## Which pressure gives AlGaPN (R3m) the minimum optical phonon frequency we want

For AlGaPN (R3m), I searched for the pressure that gives a minimum optical phonon frequency of 122.42 cm⁻¹, within 0.50 cm⁻¹. The runs used r2SCAN in the unnamed plane-wave code. The runs are limited to 0, 2.5, 5 and 10 GPa.

Starting at 0 GPa, I got 132.67 cm⁻¹. Since the first run already used a setting at the end of the range, there was nowhere to go but back. Its value had been too high. I moved to 2.5 GPa. That run gives 130.28 cm⁻¹. A straight line through the last two runs reaches the target at about 10.7 GPa. The nearest available setting is 10 GPa, which gives 122.27 cm⁻¹. This is close enough to 122.42 cm⁻¹. The search ends after three runs.